Finding a crystal with a chosen bulk modulus among crystals of space group P3m1

Among 11 crystals of space group P3m1, we are looking for one whose bulk modulus is 44.8 GPa, to within 5.0 GPa. Each candidate is calculated in turn with PET-OMat-S in UPET.

Here are the values of volume per atom for the candidates, known from earlier calculations.

| candidate | volume per atom (Å³) |
|---|---|
| Al3GaIn2N6 | 12.5 |
| ZnHgTeS | 28.2 |
| Zn3BeSeS3 | 19.6 |
| MnCoRu2 | 12.3 |
| Ga3P2N | 17.7 |
| Ba2SbI | 53.4 |
| Be3Cd3TeS5 | 21.3 |
| GaIn2As3 | 27.8 |
| Zn6Te2SeS3 | 23.8 |
| MgMnTe2 | 33.4 |
| HfWSi | 18.0 |

Among crystals of space group P3m1, a larger volume per atom usually goes with a lower bulk modulus, according to earlier results. This helps us decide which candidate to try next.

The search opens with Ga3P2N, whose calculated bulk modulus is 87.5 GPa.

The result is above the target. We therefore move to a larger volume per atom and try GaIn2As3 (27.8 Å³), which gives 51.5 GPa.

Drawing a straight line through the last two results, we expect the target near a volume per atom of 29.7 Å³. The closest remaining candidate is ZnHgTeS, at 28.2 Å³, which gives 44.9 GPa.

This is the crystal we were looking for.